Here the question was which of 9 crystals of space group P4/mmm reaches a volume per atom of 14.6 Å³, to within 0.1 Å³. The candidates were done one after another with HSE12 in the unnamed code. Before starting, we already had the mean atomic mass for all candidates, given in the following table.

| candidate | mean atomic mass (u) |
|---|---|
| TiAlPt2 | 116 |
| ZnCo2Si | 53 |
| FeSi2 | 37 |
| TiAlCo2 | 48 |
| CdCo2Si | 65 |
| TiAlAg2 | 73 |
| CoNiPt2 | 127 |
| GaNi5P | 56 |
| TiAlCu2 | 50 |

Earlier results for crystals of space group P4/mmm show that those with a higher mean atomic mass mostly have a larger volume per atom. That gives a sensible way to choose which candidate to try.

1. The first candidate is TiAlCu2, and its volume per atom comes out at 13.8 Å³.
2. The result is below the target. I therefore moved to a crystal with a higher mean atomic mass, namely CdCo2Si (65 u), which gives 12.2 Å³.
3. This time the rule of thumb failed: CdCo2Si ended up further from the target. Clearly there is more to it than the mean atomic mass, but the search continues. Since the value falls short, the next candidate is TiAlPt2, whose mean atomic mass of 116 u is higher. The result is 14.6 Å³.

This is close enough to the target of 14.6 Å³, so the search ends here, after three runs.